At which uniaxial strain along z does the energy above the undeformed crystal of CdGa2Se4 (I-4) come to 3.9 meV/atom? The tolerance is 0.2 meV/atom. To answer this, I ran PBEsol calculations in the unnamed plane-wave code. The set of possible settings is -3, -2.25, -1.5 and −0.75 %, and no others can be run.

The search begins at −1.5 %. Here the result is 1.0 meV/atom. So far the result is too low. Since the energy rises as the crystal is deformed further, the next setting should be −2.25 %. The run with −2.25 % gives 2.2 meV/atom. The last step was in the right direction. More of the same change is needed. The run at −3 % gives 3.9 meV/atom. The result matches 3.9 meV/atom within the tolerance. So the search stops after three runs.